Goal: an elastic constant C12 of 161.09 GPa (tolerance 4.00 GPa) among 15 crystals that contain aluminium. Method: LDA in the unnamed plane-wave code, one candidate per run.

For each candidate, the mean nearest-neighbour distance from earlier calculations is as follows.

```
candidate,mean nearest-neighbour distance (Å)
YSc2AlO6 (R3),1.98
InAlN2 (P3m1),1.96
ScAlO3 (P6_3/mmc),1.89
AlAs (wurtzite),2.43
LaAl2BiO6 (P4/mmm),2.02
YAl3N4 (Pm-3m),2.16
ScAl2BiO6 (P4/mmm),1.96
Sc2AlInO6 (R3),1.96
Sc2AlCo (P4/mmm),2.71
YAl3O6 (R3),1.89
YScAl2O6 (R3),1.95
AlInO3 (cubic perovskite),1.97
AlGa2InO6 (R3),1.91
AlFe7 (I4/mmm),2.37
ScAl2GaO6 (R3),1.88
```

For crystals that contain aluminium, earlier results show that a larger mean nearest-neighbour distance mostly goes with a lower elastic constant C12, and I choose the next candidate on that basis.

I began with LaAl2BiO6, whose elastic constant C12 I calculated as 144.27 GPa. The result is below the target. Next came AlGa2InO6, with a smaller mean nearest-neighbour distance of 1.91 Å, which gave 176.75 GPa. The result is above the target. Next came AlInO3, with a larger mean nearest-neighbour distance of 1.97 Å, which gave 153.22 GPa. From a straight line through the last two results, the target lies at a mean nearest-neighbour distance of about 1.95 Å. The run for YScAl2O6, the nearest remaining candidate at 1.95 Å, gave 163.02 GPa. That matches the target of 161.09 GPa within the tolerance, so this is the crystal I was after.